Control of band gap in HfO2 (Pca2_1) by pressure

The aim is to find the pressure that brings the band gap of HfO2 (Pca2_1) to 4.352 eV with a tolerance of 0.006 eV. Calculations are carried out at the PBEsol level in SIESTA 5.4.2. The geometries used here were obtained from earlier relaxations with r2SCAN. The search is restricted to the discrete settings 0, 2.5, 5, 7.5 and 10 GPa.

A first run is performed at 0 GPa and gives 4.263 eV. Because the first run, performed at the limiting setting, fell short of the target, the search is confined to one side, and 5 GPa is evaluated next, yielding 4.319 eV. A straight line through the last two runs reaches the target at approximately 7.9 GPa. The nearest available setting, 7.5 GPa, gives 4.353 eV. As this matches 4.352 eV within the tolerance, the procedure is complete after three runs.